# Locating the pressure at which LaS (rock salt) attains a required density

We sought the pressure at which the density of LaS (rock salt) reaches 5.879 g/cm³, within 0.006 g/cm³, using PBEsol calculations in GPAW 26.7.0. Runs are available at 0, 0.5, 1 and 1.5 GPa and at no other settings.

Starting at 0 GPa, we obtain 5.801 g/cm³. The value obtained so far is too low. Since pressure raises the density, the next run was made at 0.5 GPa, which gives 5.833 g/cm³. From the last two runs, a linear estimate puts the target at approximately 1.22 GPa. At 1 GPa, the closest available setting, the value is 5.864 g/cm³. The change is in the correct direction but too small. A run at 1.5 GPa, further along, gives 5.895 g/cm³. Settings 1 GPa and 1.5 GPa are adjacent among those available, and the target of 5.879 g/cm³ lies between their results, yet neither result falls within the tolerance. The closer of the two is 1 GPa, with 5.864 g/cm³. A linear interpolation between the two results reaches the target at about 1.24 GPa.